**A crystal with a target mean nearest-neighbour distance among crystals that contain sodium**

Among 10 crystals that contain sodium, the aim is one with a mean nearest-neighbour distance of 2.3765 Å, within 0.0400 Å. Candidates are calculated one after another with PBEsol in VASP.

The candidates and their known mean atomic masses are as follows.

| candidate | structure | mean atomic mass (u) |
|---|---|---|
| NaAlS2 | I4_1/amd | 28.52 |
| Na2Ni3SbO8 | R-3m | 33.70 |
| NaV2HO6 | R3 | 22.19 |
| NaIn3 | Cu3Au type | 91.86 |
| Na2MnF6 | Fm-3m | 23.88 |
| Na4AsF | R-3m | 30.98 |
| Na4BN2Cl | P4/mmm | 20.78 |
| NaVO2 | R-3m | 26.48 |
| NaLiTaNbS6 | R3 | 49.61 |
| Na4I3F | Pm-3m | 61.46 |

Earlier results for crystals that contain sodium point to a rule that holds for most of them: a higher mean atomic mass goes with a larger mean nearest-neighbour distance. The candidates were picked on that basis.

First candidate: Na2MnF6, giving 2.0054 Å. The value is too low, so a higher mean atomic mass is needed. Na2Ni3SbO8, at 33.70 u, gives 1.9961 Å. Against the rule of thumb, Na2Ni3SbO8 moved the value away from the target. The mean atomic mass evidently does not decide alone. I continued from there. Since the value is too low, the next choice is NaLiTaNbS6, whose mean atomic mass is higher at 49.61 u. The result is 2.3832 Å. So this crystal is the one that was wanted, and no further candidates need to be checked.